We want a crystal with a maximum zone-centre phonon frequency without LO shift of 426 cm⁻¹, within 20 cm⁻¹, from a list of 12 crystals of space group P3m1. Method: PET-OMAD-S, program: UPET 0.3.1, one candidate per run. For a start, here is the volume per atom of each candidate from earlier calculations.

| candidate | volume per atom (Å³) |
|---|---|
| Ga2SbAs | 25.562 |
| HfMo2CN2 | 10.522 |
| ZnCdTe2 | 31.072 |
| In5Ag9 | 19.447 |
| InAgAu2 | 18.177 |
| CuAuPdSn2 | 18.622 |
| NbWCO | 12.540 |
| Al2GaAs2P | 21.978 |
| Mg3TeS2 | 25.772 |
| Zn3BeS4 | 17.978 |
| Mg2CuAsP | 18.087 |
| HfSi3C4 | 11.642 |

For crystals of space group P3m1, past results show volume per atom and maximum zone-centre phonon frequency without LO shift mostly moving in opposite directions: a larger volume per atom, a lower maximum zone-centre phonon frequency without LO shift. That steers the search. First candidate: ZnCdTe2, with a maximum zone-centre phonon frequency without LO shift of 176 cm⁻¹. That falls short. Trying a smaller volume per atom with Ga2SbAs (25.562 Å³) gives 238 cm⁻¹. Too low, so we chose Al2GaAs2P, with a smaller volume per atom of 21.978 Å³. It gives 417 cm⁻¹. So this crystal is the one the search was after. Done after three runs.